Using vdW-DF-cx in SIESTA 5.4.2, we calculate the mean nearest-neighbour distance of 10 crystals of space group R-3m one by one until one comes within 0.040 Å of 2.526 Å. Here are the candidates with their known mean atomic mass:

| candidate | mean atomic mass (u) |
|---|---|
| Y3InN4 | 55 |
| GaInTe2 | 110 |
| CoPt | 127 |
| GaCuO2 | 41 |
| LiCoO2 | 24 |
| K2BrCl | 48 |
| TaS2 | 82 |
| AuPd | 152 |
| NaCrS2 | 35 |
| CuAg | 86 |

In earlier results for crystals of space group R-3m, the crystals with a larger mean nearest-neighbour distance were mostly the ones with a higher mean atomic mass, so we use the mean atomic mass to guide the search. We start with K2BrCl, which gives 3.207 Å. That is too high. The next candidate, LiCoO2, has a lower mean atomic mass (24 u) and gives 1.965 Å. Drawing a straight line through the last two points, the target should be near a mean atomic mass of 35 u. We take NaCrS2 (35 u), the nearest one left, and get 2.521 Å. This is close enough to the target of 2.526 Å, so the search ends with this crystal after three runs.